For Mg4Se3S (P-6m2), we search for the thickness of a film with (11-20) faces that gives an ionisation energy of 5.76 eV within 0.02 eV, calculating each setting with r2SCAN in VASP. Keep in mind that calculations are available only at 4.5, 6.7, 8.9 and 11.1 Å, so the answer has to be one of these settings.

Starting at 11.1 Å, we find 5.59 eV.

A value that is too low at an extreme setting leaves only one direction open. Accordingly, 6.7 Å was examined next, and it gave 5.76 eV. The run at 6.7 Å gives 5.76 eV and meets the target of 5.76 eV, after two runs.